The question is at which biaxial strain in the (0001) plane the maximum zone-centre phonon frequency without LO shift of ScInN2 (P3m1) reaches 528.9 cm⁻¹, within 2.0 cm⁻¹. I approached it with PBE calculations in VASP. Runs are possible at 0, +1.2, +2.4 and +3.6 % and at no other settings.

At 0 %, the calculation gives 548.3 cm⁻¹. An extreme setting was used first, and the value it produced is too high. The remaining options are all on one side, so the next run is at +1.2 %, with the result 538.6 cm⁻¹. Drawing a straight line through the two most recent points puts the target near +2.4 %, so the next run is at +2.4 %, the closest setting available, and it yields 528.3 cm⁻¹. That is close enough to the target of 528.9 cm⁻¹, and the search concludes after three runs.